Using PBEsol in VASP 6.6.1, I look for the share of Pb replaced by Sr at which PbS (rock salt) reaches a density of 7.69 g/cm³, within 0.20 g/cm³. Runs are available at 0, 25, 50, 75 and 100 % and at no other settings.

The first run, at 50 %, gives 5.70 g/cm³. That is too low, and one run does not show which way to go, so I try 25 %. It gives 6.71 g/cm³. From a straight line through the last two points, the target lies at roughly 1 %. I use 0 % and get 7.73 g/cm³. This meets the target within the tolerance, which ends the search after three runs.

Table of runs, in order of execution:

| share replaced (%) | density (g/cm³) |
|---|---|
| 50 | 5.70 |
| 25 | 6.71 |
| 0 | 7.73 |